At which pressure does the density of AlIr (CsCl type) reach 13.38 g/cm³, within 0.02 g/cm³? We answer this with calculations using PBE in ABINIT. Runs can be done at 0, 2, 4 and 8 GPa, and at no other setting.

Starting at 8 GPa, the calculation gives 13.70 g/cm³.

The next run uses 2 GPa and gives 13.38 g/cm³. This choice follows from two facts: the value so far is too high, and pressure raises the density.

The result meets the target of 13.38 g/cm³ within the tolerance. The search stops here.